Crystals that contain lead: picking a crystal by its maximum zone-centre phonon frequency without LO shift

The search covers 12 crystals that contain lead. The goal is a maximum zone-centre phonon frequency without LO shift of 383.1 cm⁻¹ within 20.0 cm⁻¹, calculated for each candidate in turn with MACE-MPA-0 in MACE.

Previous calculations supply the bulk modulus of all candidates, listed below.

```
candidate	bulk modulus (GPa)
Zr4ZnPbC2 (P-6m2)	108.73
TaAlPb2O6 (Fm-3m)	166.27
Ge3PbO8 (C2/m)	169.17
LiAlPb2O6 (P-31m)	132.80
Pb5SeS4 (C2/m)	48.39
NbSnPb2O6 (P4/mmm)	132.89
Ba2Zr3PbO9 (P4/mmm)	154.15
SnPb2Te4 (Ama2)	15.31
SrHf2PbS6 (Amm2)	53.13
CoPb2TeSe2 (P3m1)	46.88
Nb3SnPb2O9 (P4/mmm)	185.33
CaSn2PbO6 (P4/mmm)	148.68
```

We pick candidates with a simple rule that holds for crystals that contain lead: a higher bulk modulus usually comes with a higher maximum zone-centre phonon frequency without LO shift.

You start with Nb3SnPb2O9, which gives 468.1 cm⁻¹. The value is too high. Next is TaAlPb2O6, whose bulk modulus of 166.27 GPa is lower, and the result is 765.5 cm⁻¹. TaAlPb2O6 goes against the rule of thumb and takes the value further from the target. Clearly the bulk modulus alone does not decide, and you carry on. Since the value exceeds the target, SrHf2PbS6 comes next, with a lower bulk modulus of 53.13 GPa. It gives 383.3 cm⁻¹. The value is close enough to 383.1 cm⁻¹, so this crystal is the answer.